This entry documents a search for the pressure at which FeC5O5 (C2/c) attains a lattice parameter c of 9.308 Å (tolerance 0.020 Å), using HSE06+D3 in VASP. Results exist for the settings 0, 0.5, 1 and 1.5 GPa only. Intermediate settings were not computed.

Starting at 1 GPa, the value obtained is 9.025 Å. As pressure usually shortens the lattice parameters, and the value obtained so far was too low, the search continued with 0.5 GPa. The result was 9.132 Å. A linear estimate from the last two results places the target near -0.32 GPa. The closest setting, 0 GPa, gives 9.305 Å. The result is close enough to 9.308 Å, so no further runs are needed. The search took three runs.